This search looked for a crystal among 11 crystals that contain iridium whose maximum zone-centre phonon frequency without LO shift came to 235 cm⁻¹ within 9 cm⁻¹, calculating each candidate in turn with r2SCAN in GPAW 26.7.0.

The mean atomic mass was already known for every candidate, as listed below.

```
candidate,structure,mean atomic mass (u)
IrSi2,fluorite,82.8
Al2CoIr,Heusler,76.3
Al2Ir,antifluorite,82.1
Li2GaIr,F-43m,69.0
YIr,CsCl type,140.6
InIr3,Cu3Au type,172.9
NiIrSi4,P4/mmm,60.5
NbCo2Ir,P4/mmm,100.7
Li2CdIr,F-43m,79.6
YIr2,cubic Laves,157.8
TiAlIrRu,P4mm,92.0
```

Among crystals that contain iridium, a higher mean atomic mass had mostly gone with a lower maximum zone-centre phonon frequency without LO shift in earlier results, and the candidates were chosen accordingly.

Calculation began with Al2Ir, whose maximum zone-centre phonon frequency without LO shift came out at 324 cm⁻¹. Since the value was above the target, the search moved to a higher mean atomic mass with NbCo2Ir, at 100.7 u, which gave 239 cm⁻¹. The result matched the target of 235 cm⁻¹ within the tolerance, so this crystal was the one sought.